Which of 14 crystals of space group I-42m has a maximum zone-centre phonon frequency without LO shift of 266.61 cm⁻¹, within 20.00 cm⁻¹? To answer this, I calculated the maximum zone-centre phonon frequency without LO shift of one candidate after another with PBEsol in VASP.

The table below gives the volume per atom of every candidate, taken from earlier calculations.

```json
[
  {"candidate": "Ga3InP4", "volume per atom (Å³)": 21.3},
  {"candidate": "K2CdSiS4", "volume per atom (Å³)": 27.4},
  {"candidate": "LiAlCd2Se4", "volume per atom (Å³)": 25.5},
  {"candidate": "K3NbO8", "volume per atom (Å³)": 14.9},
  {"candidate": "HfZnCu2S4", "volume per atom (Å³)": 19.2},
  {"candidate": "Rb2GaInSe4", "volume per atom (Å³)": 28.6},
  {"candidate": "B4AsP3", "volume per atom (Å³)": 12.0},
  {"candidate": "AlCd2AgSe4", "volume per atom (Å³)": 26.1},
  {"candidate": "AlCd2AgS4", "volume per atom (Å³)": 22.7},
  {"candidate": "SrCaTi2O6", "volume per atom (Å³)": 11.4},
  {"candidate": "AlCd2AgTe4", "volume per atom (Å³)": 32.0},
  {"candidate": "Al3InAs4", "volume per atom (Å³)": 24.1},
  {"candidate": "MgZn3Te4", "volume per atom (Å³)": 29.3},
  {"candidate": "BaCaTi2O6", "volume per atom (Å³)": 12.0}
]
```

To choose among the candidates, I relied on earlier results for crystals of space group I-42m: in these, the maximum zone-centre phonon frequency without LO shift is mostly lower where the volume per atom is larger.

1. For the first candidate, Ga3InP4, the calculation gives 380.95 cm⁻¹.
2. To bring the result down, I turned to Al3InAs4, which has a larger volume per atom of 24.1 Å³. Its result is 366.14 cm⁻¹.
3. The value is above the target. Moving to a larger volume per atom, I calculated AlCd2AgSe4, whose volume per atom is 26.1 Å³, and found 341.57 cm⁻¹.
4. Since the result exceeds the target, the next candidate has a larger volume per atom. I took Rb2GaInSe4 (28.6 Å³) and obtained 247.73 cm⁻¹.

The search therefore ends here, with this crystal as the one sought.